At which biaxial strain in the (001) plane the volume per atom of Zr2SiGeO8 (I-4) reaches 10.21 Å³, within 0.02 Å³, is determined below by a series of PBE calculations in CP2K. The available runs are restricted to the settings -3, -2, -1 and 0 %.

At 0 %, the first run yields 10.43 Å³.

As the current value is too high and stretching a crystal usually gives it more volume, the search moves to -2 %. The result there is 10.22 Å³.

The result agrees with the target of 10.21 Å³ within the tolerance, so no further run is needed.